## Biaxial strain in the (001) plane as a means to set the mean nearest-neighbour distance of Ni6Pd2SiGe7 (Pm)

The question is at which biaxial strain in the (001) plane the mean nearest-neighbour distance of Ni6Pd2SiGe7 (Pm) reaches 2.3483 Å, within 0.0005 Å. Calculations with r2SCAN in VASP answer it. Values can be obtained at -1, -0.5, 0, +0.5 and +1 %, but not in between.

The search starts at 0 %. This gives 2.3507 Å.

The next run uses -0.5 % and gives 2.3483 Å. This choice follows from the last result, which was too high, and from the fact that stretching a crystal usually moves its atoms apart.

With this, the target is reached. Two runs were needed in total.